**Films that contain strontium: selection of a candidate by surface energy**

The question addressed is which of 12 films that contain strontium reaches a surface energy of 1.180 J/m², within 0.030 J/m². The surface energy is obtained candidate by candidate from PBE calculations in SIESTA.

The candidates and their mean nearest-neighbour distance, as known from earlier calculations, are given in the table below.

| candidate | crystal structure | film | mean nearest-neighbour distance (Å) |
|---|---|---|---|
| SrNi2As2(101) | I4/mmm | 3.9 Å | 2.444 |
| SrNi2Ge2(100) | I4/mmm | 12.4 Å | 2.522 |
| SrCl2(110) | fluorite | 12.2 Å | 2.990 |
| Sr2HfO4(010) | Pbam | 10.3 Å | 2.191 |
| SrLa(11-20) | WC type | 5.8 Å | 3.713 |
| Ba4Sr(100) | I4/m | 10.8 Å | 4.091 |
| Sr2ZrHfO6(001) | P2_1/c | 8.8 Å | 2.123 |
| Sr2N(11-20) | R-3m | 7.7 Å | 2.392 |
| SrF2(110) | fluorite | 10.2 Å | 2.478 |
| BaSrCuO3(010) | Imm2 | 6.0 Å | 2.174 |
| SrCaPBr(110) | P4/mmm | 12.3 Å | 2.964 |
| Sr2SO(11-20) | R-3m | 3.9 Å | 2.461 |

In earlier results for films that contain strontium, the crystals with a larger mean nearest-neighbour distance mostly have a lower surface energy. The search makes use of this. The search begins with SrCl2(110), which gives 0.314 J/m². This is too low, so a crystal with a smaller mean nearest-neighbour distance is taken next. The choice is Sr2ZrHfO6(001), with a mean nearest-neighbour distance of 2.123 Å, and it gives 1.274 J/m². A linear estimate from the last two results places the target near a mean nearest-neighbour distance of 2.208 Å. The nearest remaining candidate is Sr2HfO4(010), with 2.191 Å, which yields 1.198 J/m². It is thus the crystal that was sought, and the search ends here.